Calculations with PBEsol in Quantum ESPRESSO are used to find out at which biaxial strain in the (001) plane the elastic constant C12 of Mg3ZnO4 (I4/mmm) equals 74 GPa, to within 2 GPa. Runs are available only at the following settings: 0, +1.2, +2.4 and +3.6 %.

The starting point is +1.2 %, and the result there is 94 GPa. The value is too high. Since one run alone does not tell which direction lowers it, a second run follows at +2.4 %, giving 84 GPa. A straight line through the last two runs reaches the target at about +3.6 %. The nearest available setting is +3.6 %, which gives 75 GPa. This result is within the tolerance, so the search ends here.